Density of states near the Fermi level of BaFe2As2 (I4/mmm) as a function of biaxial strain in the (001) plane, and where it meets the target

We want to know at which biaxial strain in the (001) plane the density of states near the Fermi level of BaFe2As2 (I4/mmm) comes to 0.623 states/eV per atom, give or take 0.010 states/eV per atom. The calculations were done with PBEsol in CP2K. Keep in mind that we can run it at -1.2, 0, +1.2 and +2.4 %, and at no other setting.

The first run was at 0 %, with a result of 0.692 states/eV per atom. This is above the target, but a single run doesn't show which way to move. A second run at -1.2 % gave 0.754 states/eV per atom. A straight line through the last two runs reaches the target at about +1.3 %. The nearest setting available is +1.2 %, which gave 0.621 states/eV per atom. That meets the target within the tolerance, so there was no need to go further. In all, the search used three runs.